Among 10 crystals of space group P4/nmm, the aim is to find one with a formation energy of -0.4481 eV/atom, within 0.0300 eV/atom, by calculating the formation energy with r2SCAN+rVV10 in VASP 6.6.1 for one candidate after another. The mean nearest-neighbour distance of each candidate is known from earlier calculations and is listed below.

\begin{tabular}{lr}
\hline
candidate & mean nearest-neighbour distance (Å) \\
\hline
TiVGe & 2.571 \\
CdCuO2 & 2.050 \\
CdPbO2 & 2.258 \\
ZrTiGe & 2.643 \\
SnS & 2.709 \\
CdSnO2 & 2.225 \\
CdGeO2 & 2.166 \\
MgPbO2 & 2.146 \\
ScHfSn & 2.996 \\
SiSnTe & 2.897 \\
\hline
\end{tabular}

For crystals of space group P4/nmm, earlier results indicate that the formation energy is mostly higher where the mean nearest-neighbour distance is larger. The search uses this as a guide.

First comes MgPbO2, with a formation energy of -1.9659 eV/atom. That is too low, so a crystal with a larger mean nearest-neighbour distance comes next: SiSnTe, whose mean nearest-neighbour distance is 2.897 Å. It gives 0.2162 eV/atom. A straight line through the last two results puts the target at a mean nearest-neighbour distance of about 2.668 Å. Of those left, ZrTiGe comes nearest (2.643 Å), and it gives -0.4937 eV/atom. On a straight line through the two latest results, the target lies near a mean nearest-neighbour distance of 2.659 Å. Among the remaining candidates, SnS (2.709 Å) is closest and yields -0.4341 eV/atom. The crystal thus meets the target within the tolerance, and the search ended.